The question considered here is which of 14 crystals that contain magnesium has a minimum direct gap of 0.8 eV, within 0.1 eV. The minimum direct gap is calculated for one candidate at a time with PBEsol+D3(BJ) in GPAW 26.7.0. Before these calculations, the structures were relaxed with a different method, r2SCAN.

The following table gives the mean atomic mass of every candidate, which is available beforehand:

\begin{tabular}{lrr}
\hline
candidate & structure & mean atomic mass (u) \\
\hline
MgS & P6\_3mc & 28.18 \\
MgZnO2 & Pm & 30.42 \\
Li2MgGeSe4 & I-42m & 53.34 \\
Mg6Te2Se3S & P3m1 & 55.83 \\
Mg3Zn2CdTe6 & P3m1 & 90.14 \\
Mg2CdGeO4 & Cm & 37.21 \\
MgSb2O6 & Cmmm & 40.42 \\
MgZnO2 & R3m & 30.42 \\
Mg2TeSe & I-42d & 63.80 \\
MgZnO2 & I4\_1/amd & 30.42 \\
Mg4BeSe5 & I-4 & 50.11 \\
Mg2ZnHgTe3S & Pmm2 & 91.18 \\
MgZn2Te3 & Cm & 89.64 \\
MgSb2O6 & P4\_2/mnm & 40.42 \\
\hline
\end{tabular}

Among crystals that contain magnesium, a higher mean atomic mass has generally gone together with a smaller minimum direct gap in earlier results, and the search makes use of this.

The search begins with MgZnO2 (I4_1/amd). Its minimum direct gap is calculated to be 3.1 eV. Being too high, this result points to a crystal with a higher mean atomic mass. The choice falls on Mg2ZnHgTe3S (91.18 u), which yields 0.6 eV. Drawing a straight line through the last two points, one expects the target at a mean atomic mass of roughly 86.32 u. MgZn2Te3, with 89.64 u, lies nearest to this and yields 1.2 eV. As the result exceeds the target, the next candidate should have a higher mean atomic mass. Mg3Zn2CdTe6, with 90.14 u, gives 1.1 eV. The search is concluded with a negative result. According to the results so far and the rule applied, the mean atomic mass of the sought crystal ought to lie in the interval from 90.14 u to 91.18 u. Every untried candidate lies outside it. The closest value recorded is 0.6 eV, for Mg2ZnHgTe3S.